The question here is which share of Ta replaced by Nb gives Ta2O5 (Cmmm) a lattice parameter a of 3.8379 Å, within 0.0001 Å. We calculate the lattice parameter a with r2SCAN, using the unnamed plane-wave code. We can only run the calculations at 0, 25, 50, 75 and 100 %.

The search starts at 100 %, where the result is 3.8296 Å. I start at one end of the range, and the result falls short. This leaves settings on one side only. With 50 %, the value becomes 3.8367 Å. We keep the direction of the last step and go further, to 0 %, where we get 3.8379 Å. The result falls within the tolerance, so no further run is needed.